### Finding a wanted density among crystals of space group P4/nmm

I sought, among 12 crystals of space group P4/nmm, a crystal with a density of 5.8 g/cm³ within 0.2 g/cm³. The density was computed with PBEsol in VASP 6.6.1, one candidate at a time. The table below gives the mean atomic mass of every candidate, which was known before the search began.

| candidate | mean atomic mass (u) |
|---|---|
| LaRuPO | 71.74 |
| BaMgAsF | 63.89 |
| CaClF | 31.51 |
| MgI | 75.60 |
| BiBrO | 101.63 |
| BaS | 84.70 |
| BaMgPF | 52.90 |
| Bi2S2O | 99.62 |
| Be2Sb | 46.59 |
| CsPbP | 123.69 |
| BaMgSbF | 75.60 |
| ZrSiS | 50.46 |

In earlier results for crystals of space group P4/nmm, the mean atomic mass and the density have mostly risen together, a higher mean atomic mass going with a higher density. I follow this trend in picking the next candidate.

1. The first candidate is Be2Sb, with a density of 5.4 g/cm³.
2. This is too low, so I turned to a crystal with a higher mean atomic mass: ZrSiS, whose mean atomic mass is 50.46 u. It gives 5.0 g/cm³.
3. With ZrSiS the value went the wrong way, against the expected tendency. Clearly the mean atomic mass does not settle the matter alone, and the search goes on. Since the value falls short of the target, the next candidate should have a higher mean atomic mass. I chose BaMgAsF (63.89 u) and obtained 4.6 g/cm³.
4. Against the tendency I had assumed, BaMgAsF moves the value away from the target. This shows that the mean atomic mass does not determine everything. The search continues. Since the value falls short of the target, the next candidate should have a higher mean atomic mass. I chose BaS (84.70 u) and obtained 5.1 g/cm³.
5. On a linear estimate, the target corresponds to a mean atomic mass of about 113.83 u. Among the candidates not yet tried, CsPbP is closest with 123.69 u. Its result is 5.9 g/cm³.

That matches the target of 5.8 g/cm³, and the search among the crystals is complete.